The question was which of 14 films that contain oxygen has an electron affinity of 4.080 eV, within 0.100 eV. We calculated the electron affinity for one candidate at a time with vdW-DF-C09 in SIESTA 5.4.2. Before these calculations, all structures had already been relaxed with PBEsol.

From earlier calculations we had the following values of band gap for the candidates.

| candidate | crystal structure | film | band gap (eV) |
|---|---|---|---|
| Mg3ZnO4(11-20) | R-3m | 6.0 Å | 1.51 |
| Cu2O(111) | Pn-3m | 4.9 Å | 0.84 |
| LiHC2O2(010) | P-1 | 4.7 Å | 2.78 |
| Li4TaAlO6(010) | Amm2 | 5.2 Å | 3.12 |
| Al2O3(0001) | R-3c | 8.7 Å | 4.94 |
| V2CdO6(010) | C2/m | 7.1 Å | 2.29 |
| TaNbO5(010) | Cm | 7.7 Å | 2.29 |
| Bi4PClO4(010) | C2/m | 3.8 Å | 0.88 |
| Ta2O5(010) | Pmmn | 6.5 Å | 1.77 |
| Mg2Si2SO5(100) | – | 12 Å, S at the surface | 2.52 |
| LiIO3(10-10) | P6_3 | 14.0 Å | 3.44 |
| LiTaO3(11-20) | R3c | 10.3 Å | 3.41 |
| MgZn3O4(11-20) | P3m1 | 6.5 Å | 1.96 |
| SrHfO3(100) | I4/mcm | 11.4 Å | 4.01 |

Among films that contain oxygen, a larger band gap had mostly gone with a smaller electron affinity in earlier results, and we chose candidates accordingly.

First calculated was Al2O3(0001), with an electron affinity of 1.861 eV. The result fell short of the target, so we went to MgZn3O4(11-20), whose band gap of 1.96 eV is smaller. It gave 4.010 eV. It was within the tolerance, so this crystal was the one sought and the search stopped.